For Ru (hcp), we search for the uniaxial strain along x that gives a pressure of 3.4 GPa, within 1.0 GPa, using PBE as implemented in the unnamed code. We compute this quantity only at -2.5, -1.29, +5.47 and +5.75 %.

We start at +5.75 % and obtain −14.1 GPa.

So far the value is too low. The known trend that stretching a crystal lowers the pressure in it points toward +5.47 %, and the run there produces −13.6 GPa.

A linear estimate from the last two runs puts the target near −4.05 %, so we run at −2.5 %, the closest available setting, and obtain 8.4 GPa.

From a linear estimate, the target lies at about −0.69 %. The nearest setting we can use is −1.29 %, and it yields 4.1 GPa.

This run satisfies the tolerance and completes the search.